The aim is to find the share of Sc replaced by Zr at which Sc4GaIn (P-6m2) has a bulk modulus of 71.4 GPa, to within 2.0 GPa. The runs use MACE-MPA-0 in MACE 0.3.16. The available settings are 25, 50, 75 and 100 %, and no others.

We start at 75 % and get 93.3 GPa. The value is above the target. To see which way the setting acts, we try 50 % and get 89.5 GPa. That was the right way, though not far enough. A run further on, at 25 %, gives 71.1 GPa. This meets the target, and we stop.

All runs described above, in the order they were made:

| share replaced (%) | bulk modulus (GPa) |
|---|---|
| 75 | 93.3 |
| 50 | 89.5 |
| 25 | 71.1 |